## Selecting a crystal by its elastic constant C44 from among crystals of three elements

Which of 12 crystals of three elements has an elastic constant C44 of 26.57 GPa, within 2.00 GPa? The elastic constant C44 is calculated for one candidate at a time, with SevenNet-l3i5 in SevenNet.

Earlier calculations give the volume per atom for each candidate, as shown below.

| candidate | structure | volume per atom (Å³) |
|---|---|---|
| LiNi2Si | P6_3/mmc | 12.18 |
| Al2CoCu2 | R3m | 12.87 |
| ZrSiO4 | F-43m | 24.07 |
| SrMg4Ti | P-6m2 | 26.71 |
| KYF4 | R-3m | 16.55 |
| Cs2TaCl6 | Fm-3m | 33.75 |
| ZrIr3B2 | P6/mmm | 13.21 |
| Hf2SN2 | P6_3/mmc | 14.32 |
| Al5CuRu | P-6m2 | 14.97 |
| MnCd4S5 | P3m1 | 25.41 |
| CrCoTe2 | P-3m1 | 19.82 |
| ScInO3 | R32 | 12.63 |

Among crystals of three elements, a larger volume per atom has mostly been found together with a lower elastic constant C44 in earlier results. The search makes use of this. Starting with CrCoTe2, the elastic constant C44 is found to be 36.54 GPa. Since the value lies above the target, ZrSiO4 follows, with its larger volume per atom of 24.07 Å³. It yields 25.21 GPa. This agrees with the target of 26.57 GPa within the tolerance, which identifies the crystal sought after two runs.